We search for the pressure that brings the mean nearest-neighbour distance of TiPtTe2Se2 (P-3m1) to 2.6255 Å ± 0.0010 Å. All runs use rev-vdW-DF2 in VASP 6.6.1. Only the settings 0, 1, 2, 3 and 4 GPa can be used.

The search begins at 0 GPa, which gives 2.6496 Å. So far the value is too high. We know that pressure usually brings the atoms closer together. The search therefore moves to 2 GPa and obtains 2.6368 Å.

From a straight line through the last two points, the target lies at about 3.8 GPa. The run at 4 GPa gives 2.6251 Å. This is within the tolerance, so the search ends.

The following table gives every run in sequence.

```
pressure (GPa)  mean nearest-neighbour distance (Å)
0                                            2.6496
2                                            2.6368
4                                            2.6251
```